For BBi (zinc blende), I searched for the volume per atom that brings the pressure to -2.0 GPa ± 0.2 GPa. All runs used PBE in the unnamed code. The available settings are limited to 20.395, 20.681, 21.07 and 21.656 Å³, and I have no runs at any other value.

At 20.395 Å³, the first result was 2.3 GPa.

At this point the result is too high. I know that a smaller volume means a higher pressure, so the next setting to try is 21.07 Å³. It gave 0.0 GPa.

The linear estimate from the two latest runs is 21.66 Å³. Taking the nearest setting, 21.656 Å³, I obtained -1.9 GPa.

The result lies within the tolerance of the target, so no further runs are needed.